**Finding the biaxial strain in the (100) plane at which Al4Ga3As6P (Cm) has the desired volume per atom**

For Al4Ga3As6P (Cm), the biaxial strain in the (100) plane is sought at which the volume per atom equals 23.1 Å³ to within 0.1 Å³. The calculations use GFN1-xTB in tblite 0.8.0. Runs can be carried out at the following settings only: -2, -1, 0, +1 and +2 %.

The search begins at 0 %, with a result of 22.5 Å³. The value obtained is too low. Physically, stretching a crystal usually gives it more volume. The search accordingly proceeds to +1 %, with a result of 22.8 Å³. The last two runs, joined by a straight line, point to about +2.0 %. At +2 %, the nearest setting available, the result is 23.1 Å³. This is within the tolerance, and the search ends here.